**Target density among crystals of space group P-4m2**

The question here is which of the 8 crystals of space group P-4m2 comes to a density of 7.728 g/cm³, to within 0.100 g/cm³. Calculations are done one candidate at a time, with PET-MAD-S 1.6 in UPET. The candidates and their previously known mean atomic mass are listed here.

```
candidate    mean atomic mass (u)
ZrSnTe4                       120
ZrSnS4                         56
Hg4Te3Se                      158
ZrSnSe4                        88
AlGa3Sb4                       90
AlGaIn2Sb4                    102
MgNb6In                        87
Sc3AgAs2Te2                    81
```

Earlier results for crystals of space group P-4m2 show that those with a higher mean atomic mass mostly have a higher density, and this guided the choice of candidates.

The first candidate is ZrSnSe4, with a density of 5.653 g/cm³. With the result too low, the next choice is ZrSnTe4, which has a higher mean atomic mass (120 u). The calculation gives 6.216 g/cm³. As the result falls short of the target, the next candidate has a higher mean atomic mass. Hg4Te3Se (158 u) yields 7.702 g/cm³. That matches 7.728 g/cm³ closely enough, so the search stops after three runs.